Among 12 crystals of three elements, we looked for an isotopically pure lattice thermal conductivity at 300 K of 16.17 W/(m K) to within 1.00 W/(m K), calculating one candidate at a time with PET-MAD-S 1.6 in UPET. The table below gives the known mean atomic mass of each candidate.

```
candidate,mean atomic mass (u)
GeSnO4 (Pmmm),43
Mg3BN3 (P4/mmm),18
ScGaN2 (P3m1),36
GaIn2P3 (Imm2),65
NaLaSe2 (R-3m),80
MgCdSe2 (P3m1),74
RbTlO2 (R-3m),80
Ba2SnO4 (I4/mmm),65
Ga5As4P (Imm2),68
Mg3ZnS4 (P-43m),33
Ga4BiP3 (P-43m),73
Mg2TeSe (P3m1),64
```

For crystals of three elements, earlier results indicated that the isotopically pure lattice thermal conductivity at 300 K is mostly lower where the mean atomic mass is higher. The choice was guided by this. For Mg3BN3, the first candidate, the result was 17.56 W/(m K). This was too high, so a crystal with a higher mean atomic mass came next: Mg3ZnS4, whose mean atomic mass is 33 u. It gave 22.02 W/(m K). The result of Mg3ZnS4 moved away from the target despite its mean atomic mass, so the rule of thumb did not hold here. We continued. Since the result was too high, we chose GeSnO4, with a higher mean atomic mass (43 u). Its result was 16.34 W/(m K). GeSnO4 met the target with 16.34 W/(m K), after three runs.